Picking out one of the crystals of four elements with a given mean nearest-neighbour distance

The task is to find, among 13 crystals of four elements, a crystal with a mean nearest-neighbour distance of 2.841 Å, to within 0.040 Å, calculating one candidate at a time with PBE in GPAW 26.7.0. For every candidate the mean atomic mass is already known, and here it is:

| candidate | structure | mean atomic mass (u) |
|---|---|---|
| CaCuSO | Pmmm | 37.9 |
| Zn2CdSeS2 | I-4m2 | 64.4 |
| Zr2HfVS8 | P-4m2 | 55.7 |
| Mn2In8NiCu | P422 | 95.9 |
| Ba2Ti2Te3Se3 | P-6m2 | 99.0 |
| CaNbAsO6 | P312 | 33.8 |
| ZrTa2Co8Ir | Cm | 93.1 |
| TiCo2PtSi4 | Pm | 59.1 |
| YScB2O6 | R-3 | 25.1 |
| MgZnCdTe3 | P3m1 | 97.5 |
| In4SbAsN2 | Pmm2 | 85.5 |
| ScZn2CuSe4 | I-42m | 69.4 |
| Cs2SnICl5 | I4mm | 76.5 |

For crystals of four elements, earlier results show that the mean atomic mass and the mean nearest-neighbour distance mostly rise together, with a higher mean atomic mass going along with a larger mean nearest-neighbour distance, and that guides the search. The first calculation is for Zr2HfVS8, and the result is 2.524 Å. Since that is too low, Cs2SnICl5, with a higher mean atomic mass of 76.5 u, is next. Result: 2.831 Å. Cs2SnICl5 comes out at 2.831 Å, which meets the target, and the search ends after two runs.